Search over share of Se replaced by Te for a target lattice parameter b in ZrHfSe2S2 (single layer)

Goal: find the share of Se replaced by Te at which the lattice parameter b of ZrHfSe2S2 (single layer) reaches 6.4124 Å, within 0.0090 Å. We run PBEsol calculations in GPAW. The only settings we can calculate are 0, 25, 50, 75 and 100 %.

Starting point 25 %. Result: 6.3801 Å.

Too low so far, and the direction is unclear from a single run. We add a run at 50 %: 6.4112 Å. This meets the target of 6.4124 Å, so no further runs are needed.